A value of the pressure is sought for which Bi (Pm-3m) has a lattice parameter a of 3.2361 Å, within 0.0030 Å. The lattice parameter a is calculated with PBE using VASP. Only the settings 0, 1, 2 and 3 GPa can be used for runs.

Starting at 0 GPa, the calculation yields 3.2773 Å.

A value that is too high has been obtained up to this point. Given that pressure usually shortens the lattice parameters, the next run is made at 2 GPa. The result is 3.2346 Å.

Agreement with the target within the tolerance is reached, and the search is closed, two runs having been made.